### Picking one of the crystals that contain aluminium by its shear modulus

Here is our question. Which of 13 crystals that contain aluminium has a shear modulus of 116.7 GPa, within 4.0 GPa? We calculate the shear modulus for one candidate at a time, using PBEsol in the unnamed plane-wave code.

We already know the volume per atom for every candidate from earlier calculations. Here they are.

```
candidate,volume per atom (Å³)
AlIn2N3 (Immm),11.2
AlCuAg (P3m1),14.5
Al2GaCd3Bi3Te3 (Cm),32.9
Ti2Al2RhIrRu2 (I4mm),13.8
AlGa4As2P3 (R3m),21.2
Al6PN5 (P31m),11.7
Al2GaAg3Se6 (C2),24.1
AlGaBiP (P3m1),25.4
TiAl2Ru (F-43m),14.2
Al3Ga5As4P4 (Cm),21.5
Al5Sb3P2 (R3m),25.5
Al2PtRh (C2/m),14.2
ScAlBi2O6 (R3),13.0
```

Here is a useful pattern from earlier results. Among crystals that contain aluminium, the shear modulus is mostly lower when the volume per atom is larger. This guides the search. We start with AlCuAg. The calculation gives 39.0 GPa. This falls short of the target. Next we look for a smaller volume per atom. We take AlIn2N3, whose volume per atom is 11.2 Å³. It yields 119.0 GPa. So this crystal matches the target of 116.7 GPa. We can stop the search now.